A crystal with a chosen ionisation energy from among films that contain gallium

Using GPAW 26.7.0 with PBE, we calculate the ionisation energy of 12 films that contain gallium, one at a time, until one reaches 4.6 eV within 0.1 eV. We used structures previously relaxed at the PBEsol level. For each candidate, the band gap is already known from earlier calculations:

\begin{tabular}{lrrr}
\hline
candidate & crystal structure & film & band gap (eV) \\
\hline
AlGaO3(100) & – & 12 Å, Al at the surface & 3.2 \\
GaIn2N3(11-20) & P3m1 & 3.4 Å & 1.4 \\
ScGa2InO6(100) & – & 13 Å, Sc at the surface & 2.5 \\
AlGa2In3P6(100) & C2 & 18.0 Å & 1.3 \\
Ga2AsP(11-20) & P3m1 & 7.8 Å & 1.6 \\
Ga3AsP2(11-20) & P3m1 & 7.8 Å & 1.1 \\
Al2GaInP4(010) & Cm & 3.9 Å & 2.0 \\
GaAlN2(110) & – & 10 Å, Al at the surface & 0.8 \\
Al2Ga4Sb3As3(010) & Cm & 18.8 Å & 0.3 \\
GaInS3(10-10) & R32 & 3.7 Å & 1.9 \\
GaAs(11-20) & wurtzite & 12.0 Å & 1.2 \\
Ga4InN5(10-10) & – & 14 Å, In at the surface & 0.6 \\
\hline
\end{tabular}

Earlier results for films that contain gallium show that those with a larger band gap mostly have a higher ionisation energy, which guides our choice among them.

1. Starting with GaIn2N3(11-20), we obtain an ionisation energy of 5.5 eV.
2. To bring the value down, the search moves to a smaller band gap and takes Al2Ga4Sb3As3(010) (0.3 eV), which gives 4.5 eV.

This is the crystal we were after, which completes the search.